The mean nearest-neighbour distance of crystals of space group R3m and the search for a target value

The question is which of 12 crystals of space group R3m reaches a mean nearest-neighbour distance of 2.4742 Å, to within 0.0300 Å. Each candidate is calculated in turn using PBEsol in SIESTA 5.4.2. The following table gives the known mean atomic mass of each candidate.

```
candidate    mean atomic mass (u)
ZnCd3Te3Se                 108.05
Cd5Te4S                    110.45
InSbSe3                     94.70
Al2PN                       24.74
Li3Ag2BrCl4                 45.83
ZnAlGaO4                    32.30
AlIn3P4                     61.92
ZnCd3TeSe3                  95.89
Ga2In2GeTe5                107.97
Al2In3P4N                   53.63
Cu2Ag3AuSn2                110.64
Hg5Te4Se                   159.23
```

The next candidate was chosen using a trend from earlier results for crystals of space group R3m: a higher mean atomic mass mostly goes with a larger mean nearest-neighbour distance.

For the first candidate, Ga2In2GeTe5, the result is 2.9795 Å. The result is above the target, so we choose a crystal with a lower mean atomic mass, namely Li3Ag2BrCl4 (45.83 u). It gives 2.4312 Å. A straight line through the last two results puts the target at a mean atomic mass of about 50.70 u. Of the remaining candidates, Al2In3P4N comes nearest (53.63 u), and it gives 2.3235 Å. Contrary to the rule of thumb, the result for Al2In3P4N is further from the target. This means the mean atomic mass is not all that counts, and another candidate is needed. Since the value is too low, the next candidate is AlIn3P4, with a higher mean atomic mass of 61.92 u. Its result is 2.4857 Å. This crystal is therefore the one the search was looking for.